**Setting the mean nearest-neighbour distance of W2Mo2SeS7 (P3m1) by biaxial strain in the (0001) plane**

Target: a mean nearest-neighbour distance of 2.428 Å for W2Mo2SeS7 (P3m1), to within 0.001 Å, by varying the biaxial strain in the (0001) plane. Calculations were done with PBE+D3(BJ) in VASP 6.6.1. The settings open to us are limited to -2, -1, 0, +1 and +2 %.

Starting at 0 %, we obtain 2.415 Å. The value so far is too low. Since stretching a crystal usually moves its atoms apart, the next run uses +2 %, which gives 2.428 Å. That is within the tolerance of the target, so the search stops here.